To find the thickness of a film with (10-10) faces that brings the mean nearest-neighbour distance of Ti4Al2CN (P-3m1) to 2.219 Å (tolerance 0.002 Å), we ran a series of PET-OMat-S calculations in UPET 0.3.1. Within this study, runs can be made at 5.2, 7.8, 10.4 and 13 Å and at no other setting.

The first run, at 13 Å, gives 2.253 Å. 7.8 Å was tried next, because the first run, made at the end of the range of settings, gave a value that was too high and left candidates on one side only. It gave 2.229 Å. Continuing beyond the previous setting to 5.2 Å gives 2.219 Å. No further settings were tried, as this value falls within the tolerance. The search thus required three runs.